At which share of In replaced by Al does the Debye temperature of InN (zinc blende) reach 914 K, within 20 K? Calculations with PBEsol in the unnamed code answer this. Calculations can be done at 25, 50, 75 and 100 % and at no other setting.

A first calculation at 25 % yields 442 K. A value that is too low at the outermost setting leaves a single direction open. The search therefore continues with 75 % and obtains 675 K. The last step went the right way but not far enough, so the next run is at 100 %, further on. It gives 914 K. This is within the tolerance, and the search ends.